Goal: find the pressure that brings the density of BaGeO3 (cubic perovskite) to 7.18 g/cm³, give or take 0.02 g/cm³. Method: r2SCAN, code: GPAW. Runs are possible only at 0, 2, 4 and 8 GPa.

At 0 GPa the result is 7.07 g/cm³.
Our last value was too low, and since pressure raises the density, we know where to look next. The run at 4 GPa gives 7.23 g/cm³.
Drawing a straight line through the last two points puts the target near 2.7 GPa. So we go to 2 GPa, which gives 7.15 g/cm³.
Between the neighbouring settings 2 GPa and 4 GPa the result passes through 7.18 g/cm³, but neither run lands within the tolerance. The nearest is 2 GPa with 7.15 g/cm³. A straight line between the two results puts the crossing at about 2.7 GPa. No setting is found.